### Thickness of a film with (110) faces needed for a target surface energy of PbSe (rock salt)

Which thickness of a film with (110) faces brings the surface energy of PbSe (rock salt) to 0.578 J/m², within 0.007 J/m²? Calculations with LDA, done in GPAW, settle this. Calculations can be done at 6.4, 10.7, 14.9 and 19.2 Å and at no other setting.

The search starts at 14.9 Å. The result is 0.548 J/m². The value so far is too low. A second run follows at 19.2 Å, to see which way to go. Result: 0.534 J/m². Wrong direction. Next run on the other side, at 10.7 Å: 0.582 J/m². This is within the tolerance. The search ends.